**Screening crystals that contain sulfur by volume per atom**

Goal: find, among 11 crystals that contain sulfur, a crystal whose volume per atom is within 0.300 Å³ of 23.875 Å³. The volume per atom of each candidate is calculated separately with LDA in CP2K 2026.2. The mean atomic mass of each candidate is already known and listed below.

```
candidate,structure,mean atomic mass (u)
NaBiS2,P4/mmm,74
Cd3Hg3SeS5,Cm,98
Sb4Se3S3,Pmn2_1,82
AlInS3,R32,48
Sn4SeS3,Pm-3m,81
Sn4TeSeS6,R3m,73
Cu3SbS4,I-42m,55
Ti2CS2,I4/mmm,34
Mg6Te2SeS3,Pmm2,48
Ga4Te3S,Cm,87
SnPbSeS,R3m,109
```

Earlier results show a trend for crystals that contain sulfur. Those whose mean atomic mass is higher mostly have a larger volume per atom, and this guides the selection.

We start with Sb4Se3S3: 24.677 Å³.

Too high. Next is NaBiS2, whose mean atomic mass is lower at 74 u. Result: 22.012 Å³.

From a straight line through the last two points, the target lies at a mean atomic mass of about 80 u, so Sn4SeS3, the nearest remaining candidate at 81 u, is next and gives 23.802 Å³.

This value matches the target of 23.875 Å³ within the tolerance, so the search ends with this crystal.